Question: at what biaxial strain in the (100) plane is the volume per atom of Cd4Te3Se (Pmm2) equal to 31.6 Å³, within 0.1 Å³? Method: PET-OMat-S+D3(BJ) calculations with UPET 0.3.1. Only the settings -4.5, -3, -1.5 and 0 % are available for runs.

At 0 %, the first result is 33.1 Å³.

The value is too high. Since stretching a crystal usually gives it more volume, the next setting to try is -3 %, which gives 32.1 Å³.

From the last two runs, a linear estimate puts the target at about -4.5 %. At -4.5 %, the nearest available setting, the result is 31.7 Å³.

That is close enough to the target of 31.6 Å³, and we are done after three runs.